The minimum direct gap of Hf2TiSe3S3 (single layer) depends on the biaxial strain in its plane. Target: 0.825 eV, tolerance 0.004 eV. Each run is a PBE calculation in VASP 6.6.1. Results can be obtained only for 0, +1, +2 and +3 %.

The first run is at 0 %. It gives 0.743 eV. Run one was made at an extreme setting and came out too low. That leaves settings on one side only. +2 % is next, with a result of 0.801 eV.

By a straight line through the last two results, the target lies at about +2.8 %. Closest setting: +3 %. It gives 0.826 eV. This is within the tolerance. The search ends after three runs.